I want to find the strain along [001] under uniaxial stress at which MgGeO3 (Pnma) has a volume per atom of 9.78 Å³, within 0.02 Å³. For this, I run PBE+D3 calculations in CP2K. The protocol allows runs at -3, -1.5, 0, +1.5 and +3 % and at no other settings.

At 0 %, the first calculation yields 9.61 Å³. The result so far is too low. Since stretching a crystal usually gives it more volume, I move to +3 %, which gives 9.78 Å³. This is within the tolerance, so I stop here.